Take LiScS2 (P-6m2). We change its thickness of a film with (11-20) faces until the ionisation energy is 5.543 eV, within 0.030 eV. The calculations are PBEsol, done in Quantum ESPRESSO 7.5. Nothing between the listed points is computed. The available settings are 4.3, 8.7, 13 and 17.4 Å.

First try: 13 Å. That gives 5.064 eV. That is too low. One run does not tell us which way to go, so we try 17.4 Å. It gives 5.033 eV. We moved away from the target. Turning around, we run at 4.3 Å and get 5.562 eV. This meets the target 5.543 eV within the tolerance. No more runs are needed.